# Volume per atom of Ge (P6_3/mmc) as a function of biaxial strain in the (0001) plane

At what biaxial strain in the (0001) plane does the volume per atom of Ge (P6_3/mmc) come to 23.44 Å³, within 0.07 Å³? To answer this, we carried out PBEsol calculations with GPAW. Runs could be performed only at 0, +1.2, +2.4 and +3.6 %.

A first run at 0 % gives 22.96 Å³.

At this point the value is too low. It is known that stretching a crystal usually gives it more volume. Following this, we chose +1.2 %, which gives 23.42 Å³. This value is close enough to the target of 23.44 Å³, and no further runs are needed.